Goal: the pressure at which the lattice parameter a of TiAl (P4/mmm) reaches 2.7547 Å, within 0.0030 Å. Calculations with PET-OMAD-S in UPET answer this. The available settings are limited to 0, 2, 4, 6 and 8 GPa.

Starting at 4 GPa gives 2.7613 Å. The value so far is too high. Since pressure usually shortens the lattice parameters, the next run used 8 GPa, which gave 2.7302 Å. The target is bracketed by 4 GPa and 8 GPa. At 6 GPa, between them, the result is 2.7459 Å. The target of 2.7547 Å lies between the results for 4 GPa and 6 GPa, which are neighbouring settings, but neither result is within tolerance. The closest is 4 GPa, with 2.7613 Å. A straight line between the two results reaches the target at about 4.9 GPa.